# A prescribed lattice parameter c for La2Y2Si3 (P-6m2) and the pressure required to reach it

The following question is considered: at which pressure is a lattice parameter c of 11.0884 Å obtained for La2Y2Si3 (P-6m2), within 0.0200 Å? It is answered by calculations with PBE in VASP. The settings open to calculation are restricted to 0, 1.5, 3 and 4.5 GPa.

The starting point is 3 GPa, for which 10.9574 Å is found. The value obtained so far is too low. Since pressure usually shortens the lattice parameters, the next run is made at 0 GPa, which gives 11.2387 Å. A straight line drawn through the last two points meets the target at about 1.6 GPa. The next run is carried out at the nearest available setting, 1.5 GPa, with the result 11.0934 Å. With this result the target of 11.0884 Å is reached within the tolerance, and the search is ended.